### Finding the thickness of a film with (110) faces that gives Na2Se (antifluorite) a chosen mean nearest-neighbour distance

Using PBE in SIESTA 5.4.2, I searched for the thickness of a film with (110) faces at which Na2Se (antifluorite) has a mean nearest-neighbour distance of 2.9311 Å, with a tolerance of 0.0040 Å. In practice, runs were possible at the following settings and no others: 4.8, 9.7, 14.5 and 19.4 Å.

A first run was made at 14.5 Å, and the result is 2.9210 Å. As the value is too low and the right direction is not yet known, the next run was at 4.8 Å. It gives 2.8613 Å. Going the other way, to 19.4 Å, gives 2.9329 Å. This is close enough to 2.9311 Å to meet the tolerance, and so the search ended.